Target: a density of 4.022 g/cm³, within 0.200 g/cm³. The candidates are 11 crystals of four elements. Their density is calculated one by one with MACE-MPA-0 in MACE. The mean atomic mass needs no calculation here. The known values are listed below.

| candidate | mean atomic mass (u) |
|---|---|
| AlIn2Sb2P (P3m1) | 89 |
| NiPd2PtSi4 (Pm) | 72 |
| Ta2WMoSi8 (Cmm2) | 72 |
| NaLiTa2Se6 (R3) | 87 |
| TaNbAl2O8 (P2) | 38 |
| K2BaSnO4 (C2/m) | 50 |
| Mg2Zn2GeO5 (R3m) | 33 |
| HfSnPb2O6 (Pmm2) | 81 |
| AlGaInN3 (Cm) | 42 |
| Hf6AlSiC4 (P-6m2) | 98 |
| Y2C2N4O (C2/c) | 30 |

The candidates are crystals of four elements. For such crystals of four elements, earlier results link a higher mean atomic mass with a higher density in most cases. The choice relies on this link.

The first candidate is NiPd2PtSi4. Its density comes out at 8.441 g/cm³.

The result is too high. Next comes Y2C2N4O, with a lower mean atomic mass of 30 u. Its value is 4.008 g/cm³.

That is the crystal looked for. No further candidates are needed.